The mean nearest-neighbour distance across crystals that contain tin and the search for a chosen value

Among 14 crystals that contain tin, the search is for a crystal with a mean nearest-neighbour distance of 2.46 Å, within 0.04 Å, and the candidates are taken one by one and calculated with PET-OMat-S using UPET.

The mean atomic mass of each candidate is already known and is listed in the table below.

```
candidate	structure	mean atomic mass (u)
AgAu3Sn4	P2/m	146.70
GeSnBiSb3Te8	Pm	127.60
Sn5Te4Se	R-3m	118.29
Si6Sn5C	Cm	64.51
Sn2SeS3	Ima2	68.76
Co2Ag3PdSn2	Pm	98.16
Ge2SnPb	Cm	117.79
GaSn	I-4m2	94.22
SiSn3S8	C2	53.39
Sn2CO6	C222	38.38
Zr2HfSnO8	Amm2	50.64
Si2GeSn	P31m	61.88
Mn3SnC	Pm-3m	59.11
Sn5C3	Cm	78.70
```

Earlier results for crystals that contain tin show that those with a higher mean atomic mass mostly have a larger mean nearest-neighbour distance, and this trend guides the choice of candidates.

1. The search opens with GeSnBiSb3Te8, for which the mean nearest-neighbour distance comes to 2.96 Å.
2. The result is too high, so a candidate with a lower mean atomic mass is needed, and GaSn, at 94.22 u, gives 2.89 Å.
3. Since this is too high, a crystal with a lower mean atomic mass is taken next: Si2GeSn, with a mean atomic mass of 61.88 u, which gives 2.45 Å.

This crystal is therefore the one that was sought, and the search ends here.